Exercise: setting the strain normal to the plane of NaLiTe2 (P6_3/mmc) by changing the biaxial strain in the (0001) plane

We want to know at which biaxial strain in the (0001) plane the strain normal to the plane of NaLiTe2 (P6_3/mmc) comes to −0.214 %, allowing 0.050 % either way. MACE-MPA-0 calculations in MACE will tell us. Keep in mind that runs exist for -1.5, -0.75, +0.75 and +1.5 % only.

The first run, at −1.5 %, gives 0.496 %. We move to +0.75 %, since the value so far is too high and a crystal that is stretched in a plane usually gets thinner across it. This run gives −0.240 %. With −0.240 % at +0.75 %, the target of −0.214 % is met after two runs.